### A search among crystals that contain oxygen for a given bulk modulus

This search goes through 12 crystals that contain oxygen to find one with a bulk modulus of 116.96 GPa within 7.00 GPa. The calculations use MACE-MPA-0 in MACE, one crystal at a time.

The following table lists the volume per atom of each candidate, taken from earlier calculations.

```
candidate              volume per atom (Å³)
Sr2Tl2CuO6 (Cmce)                      15.1
Be2Al3GaO8 (Pm)                        10.9
MgRh4O8 (R3m)                          12.3
RbIO4 (F-43m)                          24.9
In3Ag5O4 (C2/m)                        19.8
NaLiTi4O8 (F-43m)                      11.3
ScTiAl2O6 (R3)                          9.8
Al2FeRuO6 (R3)                          9.8
Zn4CdO5 (R3m)                          13.2
HfSi2GeO8 (Pmmm)                        9.6
ZrHfSi4Sn2O16 (P-4m2)                  11.1
Hf2In2O7 (C2/m)                        15.6
```

In earlier results for crystals that contain oxygen, crystals with a larger volume per atom were mostly found to have a lower bulk modulus. This is taken into account when selecting the next candidate.

1. The first candidate is ZrHfSi4Sn2O16, and its bulk modulus comes out as 201.25 GPa.
2. This is too high, so a crystal with a larger volume per atom is next: Hf2In2O7, whose volume per atom is 15.6 Å³. It gives 101.53 GPa.
3. A straight line through the last two results places the target at a volume per atom of about 14.9 Å³. The closest remaining candidate is Sr2Tl2CuO6 (15.1 Å³), which gives 71.10 GPa.
4. Against expectation, the result for Sr2Tl2CuO6 is further off. The volume per atom is only a rough guide, and the search proceeds. To bring the value up, we go to a smaller volume per atom. The candidate NaLiTi4O8, at 11.3 Å³, gives 130.50 GPa.
5. From a linear estimate through the last two results, the target lies near a volume per atom of 12.2 Å³. The closest remaining candidate is MgRh4O8, at 12.3 Å³, which gives 113.54 GPa.

Since this is within the tolerance of the target, no further crystals need to be examined.